Using VASP with HSEsol, the band gap is calculated for candidates from 9 crystals of space group P2, one at a time, until one reaches 5.9 eV within 0.1 eV. Each structure had already been relaxed with PBE, and these calculations were performed on the resulting geometries. Each candidate's mean atomic mass is known beforehand and is given in the table below.

| candidate | mean atomic mass (u) |
|---|---|
| HfTi3O8 | 37.51 |
| TiSiO4 | 23.32 |
| HfSn3O8 | 55.22 |
| Zr3HfO8 | 48.35 |
| SnSiO4 | 35.13 |
| ZrSiO4 | 30.55 |
| HfSi3O8 | 32.56 |
| HfSiO4 | 45.10 |
| ZrHfTi2S8 | 51.83 |

Earlier results for crystals of space group P2 show that those with a higher mean atomic mass mostly have a smaller band gap, and this guides the choice of candidates.

The search starts with HfSn3O8, which gives 3.5 eV. With the value below the target, a candidate with a lower mean atomic mass is needed, and HfSiO4 (45.10 u) gives 6.4 eV. A straight line through the two most recent results gives an estimated mean atomic mass of 46.84 u for the target. Zr3HfO8, whose mean atomic mass of 48.35 u is the nearest available, gives 5.9 eV. This is the crystal that was sought, and the search ends here.